## Search over biaxial strain in the (100) plane for a target density in In2NiAu (P2/m)

At which biaxial strain in the (100) plane does the density of In2NiAu (P2/m) come to 9.85 g/cm³, within 0.01 g/cm³? We answer this with PET-OMat-S runs in UPET. We can run the calculations only at -1.5, -0.75, 0, +0.75 and +1.5 %.

At -1.5 % the calculation returns 10.03 g/cm³. The value so far is too high. Since stretching a crystal usually lowers its density, the next run moves to -0.75 %, which gives 9.97 g/cm³. The linear estimate from the last two runs points to +0.75 %. We run at +0.75 %, the closest setting we have, and get 9.85 g/cm³. This meets the target of 9.85 g/cm³, so no further runs are needed.